Choice of biaxial strain in the (001) plane for a target minimum direct gap in Ba2HfTiO6 (P4mm)

For Ba2HfTiO6 (P4mm) I look for the biaxial strain in the (001) plane that brings the minimum direct gap to 2.879 eV within 0.010 eV. The runs are PBEsol+U calculations done in SIESTA. The structures used here had been relaxed beforehand with PBEsol, not with the method of the calculations themselves. Only the settings -2.4, -1.2, 0, +1.2 and +2.4 % are open to calculation.

I start at 0 % and obtain 2.777 eV.

The value is below the target. A single run does not tell me the direction, so I try -2.4 % next and get 2.876 eV. This result lies close enough to 2.879 eV, and the search ends after two runs.